## Biaxial strain in the (100) plane as a handle on the volume per atom of Y3Ti3Al2C2 (P4mm)

For Y3Ti3Al2C2 (P4mm), we want the biaxial strain in the (100) plane that gives a volume per atom of 19.3 Å³ within 0.1 Å³. Calculations with PET-MAD-S 1.6 in UPET settle this. Only the settings 0, +1.5, +3 and +4.5 % are available for runs.

Starting at 0 %, we get 18.9 Å³.

The current result is too low. We know that stretching a crystal usually gives it more volume, so we move to +1.5 %, and the value there is 19.3 Å³. That is within the tolerance, which ends the search after two runs.